Here we search for a density of 8.79 g/cm³, within 0.20 g/cm³, among 11 crystals of space group Pm-3. Candidates are calculated one at a time with PET-OMat-S in UPET 0.3.1. Each candidate comes with a known mean atomic mass, shown in this table.

| candidate | mean atomic mass (u) |
|---|---|
| CoAgMo6 | 92.8 |
| Hf6AlSn | 152.1 |
| V6SiGe | 50.8 |
| V6CoNi | 52.9 |
| Ti6ZnNi | 51.4 |
| Zr6ZnNi | 83.9 |
| Nb6GaSn | 93.2 |
| Ta6AlPt | 163.5 |
| AlPtMo6 | 99.7 |
| Nb6AlSn | 87.9 |
| V6CoRh | 58.4 |

We pick candidates with one trend in mind. In earlier results for crystals of space group Pm-3, a higher mean atomic mass mostly came with a higher density.

First we calculate Nb6AlSn and obtain 7.97 g/cm³. That is too low, so the next candidate should have a higher mean atomic mass: AlPtMo6, with 99.7 u. It gives 10.66 g/cm³. A linear estimate gives a mean atomic mass of about 91.5 u for the target. The nearest remaining candidate is CoAgMo6 (92.8 u), which gives 10.07 g/cm³. This is where the search stops without a match. Going by the results so far and the rule we used to pick candidates, the crystal we want should have a mean atomic mass between 87.9 u and 92.8 u. None of the untried candidates falls in that window. The closest we got was Nb6AlSn, with 7.97 g/cm³.